The transverse speed of sound of crystals that contain phosphorus and the selection of a candidate

To find which of 14 crystals that contain phosphorus reaches a transverse speed of sound of 2.29 km/s within 0.04 km/s, the candidates are calculated one by one with PET-OMat-S in UPET 0.3.1.

For all candidates, the known mean atomic mass is given in the following table.

| candidate | structure | mean atomic mass (u) |
|---|---|---|
| Ti2V2Si4As3P | I4mm | 47.14 |
| Al2Ga2P3Cl3 | C2 | 39.27 |
| HfNi4AsP | Cmmm | 74.17 |
| Sr2PCl | R-3m | 60.42 |
| Ga4Bi2AsP | Cm | 100.34 |
| Al2InAs2P | I-4m2 | 58.27 |
| AlTlAsP | P3m1 | 84.31 |
| CrGaP | P-62m | 50.90 |
| Ru4AsP | P4mm | 85.03 |
| LiPSe2 | P4/mmm | 48.96 |
| In7AsP6 | R3m | 76.04 |
| MgAs2P2 | P2_1/c | 47.22 |
| Zr4Co4Sb3P | P-43m | 83.07 |
| In4As3P | R3m | 89.38 |

Within crystals that contain phosphorus, earlier results show that the transverse speed of sound is mostly lower where the mean atomic mass is higher. This tendency guides the selection.

Starting with Al2Ga2P3Cl3, the calculation gives 2.93 km/s.

Next comes Sr2PCl, chosen for its higher mean atomic mass of 60.42 u because the last result was too high, and it yields 2.31 km/s.

This crystal is therefore the one that was sought.